At which share of Sn replaced by Ge does SnSe (Pnma) have a volume per atom of 25.0 Å³, within 0.2 Å³? We answer this question with rev-vdW-DF2 calculations in Quantum ESPRESSO. Only the settings 0, 25, 62.5, 87.5 and 100 % are open to us for calculations.

We start at 25 % and obtain 26.4 Å³. Because the result is too high and one run gives no direction, we add a run at 62.5 %, which yields 25.0 Å³. This meets the target of 25.0 Å³ within the tolerance, and the search finishes after two runs.